**Search over pressure for a target lattice parameter c in HfPbSO2 (Pmm2)**

At which pressure does HfPbSO2 (Pmm2) reach a lattice parameter c of 4.1038 Å, to within 0.0050 Å? This is settled by MACE-MPA-0 calculations run in MACE. Runs can be done at 0, 4, 8, 12 and 16 GPa only.

First run at 0 GPa: 4.1304 Å. Because pressure usually shortens the lattice parameters, a value that is too high means stepping toward 8 GPa. Result: 4.0763 Å. The target should fall at about 3.9 GPa, going by a straight line through the last two runs. 4 GPa is the nearest available choice and gives 4.1020 Å. Close enough to 4.1038 Å. Done after three runs.